Finding a crystal with a given elastic constant C11 among crystals of space group P-4m2

Among 9 crystals of space group P-4m2, the task is to identify a crystal whose elastic constant C11 equals 139 GPa within 3 GPa. Each candidate in turn is calculated with MACE-MPA-0+D3(BJ) in MACE.

Earlier calculations give the mean nearest-neighbour distance for each candidate, as shown in the following table.

| candidate | mean nearest-neighbour distance (Å) |
|---|---|
| InAlSb2 | 2.705 |
| AlBP2 | 2.080 |
| In2SbP | 2.648 |
| GaAlSb2 | 2.654 |
| GaAlP2 | 2.359 |
| GaIn3As2P2 | 2.534 |
| Al2GaInP4 | 2.391 |
| GaAlAs2 | 2.453 |
| LiInSe2 | 2.516 |

For crystals of space group P-4m2, it is known from earlier results that the mean nearest-neighbour distance and the elastic constant C11 mostly move in opposite directions: those with a larger mean nearest-neighbour distance tend to have a lower elastic constant C11. This served as a guide in choosing. The first candidate is In2SbP, and its elastic constant C11 comes out as 84 GPa. With the result too low, GaAlP2 is chosen next for its smaller mean nearest-neighbour distance of 2.359 Å. It gives 161 GPa. By a linear estimate from the last two runs, the target lies at a mean nearest-neighbour distance of about 2.442 Å. The calculation for the nearest remaining candidate, GaAlAs2 with 2.453 Å, gives 139 GPa. The result agrees with the target of 139 GPa within the tolerance, and the search among the crystals ends here.